At which thickness of a film with (11-20) faces does the ionisation energy of MgGeN2 (P3m1) reach 4.859 eV, within 0.020 eV? Calculations with revPBE+D3(BJ) in SIESTA answer this. Prior to these runs, each structure was relaxed with PBEsol. We can run at 4.8, 6.4, 8 and 9.6 Å and at no other setting.

At 6.4 Å, the starting value is 4.697 eV. That is too low, and one run does not show which way to go, so a second run follows at 4.8 Å. It gives 4.846 eV. That matches 4.859 eV within tolerance, so the search stops here, after two runs.